Out of 12 sheets that contain oxygen, which one has an energy above the bulk of 0.63 J/m² (within 0.01 J/m²)? To find out, we calculated the energy above the bulk for the candidates one after the other, using vdW-DF-C09 in SIESTA 5.4.2.

From earlier calculations we already know the layer spacing for every candidate. These values are shown here:

```json
[
  {"candidate": "MoO3", "form": "2 layers", "layer spacing (Å)": 6.92},
  {"candidate": "SnO", "form": "2 layers", "layer spacing (Å)": 4.78},
  {"candidate": "PtO2", "form": "2 layers", "layer spacing (Å)": 3.93},
  {"candidate": "YIO", "form": "2 layers", "layer spacing (Å)": 9.01},
  {"candidate": "MgPb3O4", "form": "2 layers", "layer spacing (Å)": 4.57},
  {"candidate": "VBrClO", "form": "3 layers", "layer spacing (Å)": 6.01},
  {"candidate": "CrClO", "form": "2 layers", "layer spacing (Å)": 7.59},
  {"candidate": "PbO", "form": "4 layers", "layer spacing (Å)": 4.85},
  {"candidate": "MoSnO5", "form": "2 layers", "layer spacing (Å)": 6.84},
  {"candidate": "Na2SnH6O6", "form": "2 layers", "layer spacing (Å)": 4.36},
  {"candidate": "ZnMoO4", "form": "2 layers", "layer spacing (Å)": 6.05},
  {"candidate": "MgSn3O4", "form": "2 layers", "layer spacing (Å)": 4.57}
]
```

Earlier results for sheets that contain oxygen show that those with a larger layer spacing mostly have a lower energy above the bulk. We used this to guide which candidate to try. We started with VBrClO, which gives 0.41 J/m². Since this is too low, the next candidate should have a smaller layer spacing. We chose PtO2 (3.93 Å) and got 0.65 J/m². A linear estimate based on the last two results gives a layer spacing of about 4.10 Å. Of the remaining crystals, Na2SnH6O6 is closest at 4.36 Å, and its result is 0.63 J/m². So this is the crystal we were looking for.